## Looking through crystals of space group P-4m2 for a target value of band gap

Target: a band gap of 2.26 eV, within 0.09 eV, for one of 12 crystals of space group P-4m2. Calculations are done one at a time with revPBE in GPAW. Geometries come from an earlier relaxation with PBE.

Listed below is the mean atomic mass of every candidate, known in advance.

```json
[
  {"candidate": "HfTiTe4", "mean atomic mass (u)": 123},
  {"candidate": "HfTiS4", "mean atomic mass (u)": 59},
  {"candidate": "ZrHfO4", "mean atomic mass (u)": 56},
  {"candidate": "B2PN", "mean atomic mass (u)": 17},
  {"candidate": "HfSiO4", "mean atomic mass (u)": 45},
  {"candidate": "AlGa2InSb4", "mean atomic mass (u)": 96},
  {"candidate": "Ga4Sb3As", "mean atomic mass (u)": 90},
  {"candidate": "InBAs2", "mean atomic mass (u)": 69},
  {"candidate": "Cd2SeS", "mean atomic mass (u)": 84},
  {"candidate": "InAlSb2", "mean atomic mass (u)": 96},
  {"candidate": "HfGeO4", "mean atomic mass (u)": 53},
  {"candidate": "Ga4BiAs3", "mean atomic mass (u)": 89}
]
```

Guide for the choice: in earlier results for crystals of space group P-4m2, a higher mean atomic mass mostly comes with a smaller band gap. First candidate: AlGa2InSb4, with a band gap of 0.00 eV. The result lies below the target. The next candidate therefore has a lower mean atomic mass: HfSiO4, at 45 u, which gives 2.31 eV. This is the crystal that was looked for, so the search stops here.